# The density of ZrTiSi2 (Pmn2_1) as a function of biaxial strain in the (001) plane

The question is at which biaxial strain in the (001) plane the density of ZrTiSi2 (Pmn2_1) reaches 5.124 g/cm³, within 0.020 g/cm³. Calculations with PET-OMat-S in UPET answer it. Calculations are available only at -2.4, -1.2, 0, +1.2 and +2.4 %, so the answer must be chosen from these settings.

In the first run, at +2.4 %, the value obtained is 4.778 g/cm³. The value so far is too low. Since stretching a crystal usually lowers its density, the next run uses 0 %, which gives 4.950 g/cm³. A straight line through the last two runs reaches the target near -2.4 %. The nearest available setting, -2.4 %, gives 5.128 g/cm³. The target of 5.124 g/cm³ is thereby reached within the tolerance, after three runs in total.